Let us find the strain along [0001] under uniaxial stress at which Sc4AlN5 (R-3m) reaches a mean nearest-neighbour distance of 2.1786 Å, to within 0.0010 Å. We try settings one at a time, calculating each with VASP at the PBEsol level. The available settings are limited to -2.4, -1.2, 0, +1.2 and +2.4 %.

Our first try is at 0 %, and it comes out at 2.1885 Å.

So far the result is too high. Here it helps that stretching a crystal usually moves its atoms apart. Following that, we move to -2.4 %, which gives 2.1784 Å.

The result falls within the tolerance, so the search is finished after two runs.

For the record, interpolation between the runs puts exactly 2.1786 Å at roughly -2.35 %.